The question for this entry: at which share of N replaced by P does the density of InN (wurtzite) reach 4.939 g/cm³, within 0.100 g/cm³? We answer it with MACE-MPA-0+D3(BJ) calculations in MACE. The setup allows runs at 0, 25, 50, 87.5 and 100 % and at nothing in between.

We start at 25 % and get 6.263 g/cm³.

Too high, but one point says nothing about the direction. A second run at 87.5 % gives 4.940 g/cm³. That is close enough to 4.939 g/cm³ to count, so the search ends after two runs.